The goal is a minimum direct gap of 5.21 eV for SiGeO4 (P-42_1m), give or take 0.01 eV. The question is what biaxial strain in the (001) plane gets there. We use HSE06@PBE calculations in GPAW 26.7.0 to find out. A separate method, r2SCAN, was used earlier to relax the crystal structures. Runs were possible at a fixed set of settings only. These were -0.8, 0, +0.8 and +1.6 %.

We start at 0 %. The result is 5.10 eV.
The result is below the target. We need a second point to learn the direction. At -0.8 %, we get 5.21 eV.
This is close enough to the target of 5.21 eV. The search stops after two runs.